## Ni3Pd (Cmmm): uniaxial stress against strain along [001] under uniaxial stress

Target: uniaxial stress of Ni3Pd (Cmmm) equal to -0.92 GPa ± 0.20 GPa, varying the strain along [001] under uniaxial stress. Method: PBE, run in VASP. Only the settings -1, -0.5, +0.5 and +1 % can be computed.

Run 1: at -1 %, result -2.19 GPa. The setting -0.5 % is chosen next, since the value so far is too low and more stretching needs more tensile stress. The calculation at -0.5 % gives -1.05 GPa. The tolerance is met, and no further runs are needed. The search took two runs.